# Biaxial strain in the (001) plane required for a target strain normal to the plane in Co2SiGe (P2_1)

The biaxial strain in the (001) plane at which the strain normal to the plane of Co2SiGe (P2_1) reaches 0.939 %, within 0.090 %, is sought by calculations with PBEsol in GPAW 26.7.0. Calculations can be carried out at -1, -0.5, +0.5 and +1 % and at no other settings.

The search is started at +0.5 %, where −0.437 % is obtained.
The value obtained so far is too low. Since a crystal that is stretched in a plane usually gets thinner across it, −1 % was run next, and 0.959 % was obtained.
With this, 0.939 % is reached within the tolerance, and no further setting is tried.
Interpolated between the calculated points, the setting for exactly 0.939 % is about −0.979 %.